For AlF3 (ReO3 type), the strain along [001] under uniaxial stress giving a band gap of 7.311 eV within 0.020 eV is sought by calculation (PBEsol, VASP). Available settings for the runs: -1.5, 0, +1.5 and +3 %. No other values can be run.

Run 1, at 0 %, gives 7.558 eV.

Above target. To find the direction, a second run at -1.5 %: 7.615 eV.

Moving the other way, to +1.5 %, gives 7.432 eV.

The last two runs, joined by a straight line, put the target near +3.5 %. At +3 %, the nearest setting, the result is 7.300 eV.

That meets the target 7.311 eV within tolerance. Search stopped after four runs.